Searching crystals of 5 elements for a wanted maximum zone-centre phonon frequency without LO shift

This entry follows a search through 13 crystals of 5 elements for a maximum zone-centre phonon frequency without LO shift of 696.7 cm⁻¹, within 9.0 cm⁻¹. Each candidate is calculated in turn with MACE-MPA-0, using MACE.

The table below gives the known mean atomic mass of each candidate.

```
candidate,structure,mean atomic mass (u)
YTaNbAlO8,P2,43.1
BaSrHfPbO6,F-43m,70.7
TiTa2RuPb4O12,I4/mmm,76.6
NaScHfTiO6,F-43m,39.0
BaZrTiSnO6,F-43m,49.1
Mg3HgTe2SeS,P3m1,80.0
SrHfNbPbO6,F-43m,66.2
BaZrHfPbO6,Pmmm,71.0
LaScTaNbO8,P2,48.8
LaAlSnPbO6,F-43m,58.8
KLaTiBiO6,F-43m,53.1
KLiTaNbO6,C2,41.6
BaSrLi8B4O12,Cmmm,19.8
```

In earlier results for crystals of 5 elements, the ones with a higher mean atomic mass have mostly had a lower maximum zone-centre phonon frequency without LO shift. We use this to pick the next candidate.

1. First up is Mg3HgTe2SeS. Its maximum zone-centre phonon frequency without LO shift comes out at 345.2 cm⁻¹.
2. The result is below the target, so the next candidate should have a lower mean atomic mass. LaScTaNbO8, with 48.8 u, comes out at 770.8 cm⁻¹.
3. A linear estimate from the last two results points to a mean atomic mass of about 54.2 u. The closest remaining candidate is KLaTiBiO6, at 53.1 u, and it gives 744.8 cm⁻¹.
4. Drawing a straight line through the last two points, the target should sit near a mean atomic mass of 61.1 u. LaAlSnPbO6 is nearest among those left, with 58.8 u, and comes out at 750.6 cm⁻¹.
5. The rule of thumb fails for LaAlSnPbO6, whose result is further from the target. So the mean atomic mass alone isn't enough, and the search continues. Since that is too high, we pick SrHfNbPbO6, whose mean atomic mass is higher at 66.2 u. Its result is 696.8 cm⁻¹.

This crystal is the one we were after, and the search ends.